We want the thickness of a film with (110) faces at which SrCaPCl (P4/mmm) has an ionisation energy of 3.580 eV, to within 0.005 eV, and we find it with rSCAN calculations in VASP. The atomic positions and cell shapes come from an earlier relaxation with r2SCAN. The possible settings are 6.1, 9.1, 12.1 and 15.2 Å. Runs at other values are not an option.

At 15.2 Å, the first calculation comes out at 3.491 eV.

The opening run sat at one end of the range of settings, and its value was too low. With only one direction left to explore, we move to 12.1 Å, which produces 3.565 eV.

That was a step the right way, but not a big enough one. At 9.1 Å, further along, the result is 3.578 eV.

That is close enough, and the search ends.